This workflow searches for the biaxial strain in the (0001) plane that brings the density of Al3In2N5 (R3m) to 5.221 g/cm³ (tolerance 0.010 g/cm³). Each run is a PET-MAD-S 1.6+D3(BJ) calculation in UPET. The permitted settings are fixed at -1, 0, +1 and +2 %, and no other values can be requested.

Starting at 0 % gives a value of 5.145 g/cm³. Because stretching a crystal usually lowers its density and the current value is too low, the workflow selects -1 % as the next setting. It returns 5.222 g/cm³.

As this falls within the tolerance, the search is complete after two runs. Between the runs made, the value of 5.221 g/cm³ itself would be reached at approximately -0.99 %.